# Finding the share of Al replaced by Ga at which Al2O3 (C2/m) has the desired band gap

For Al2O3 (C2/m), the share of Al replaced by Ga is sought at which the band gap equals 2.2 eV to within 0.1 eV. The calculations use PBEsol in VASP 6.6.1. Runs can be carried out at the following settings only: 0, 25, 50, 75 and 100 %.

The initial run at 75 % gives a value of 2.6 eV. Too high. With one run only, the direction is unclear, and a second run at 50 % is made. It yields 3.1 eV.

Drawing a straight line through the last two results places the target at about 95 %. The run is made at 100 %, the nearest setting, and gives 2.2 eV. This value meets the tolerance, and no further runs are needed.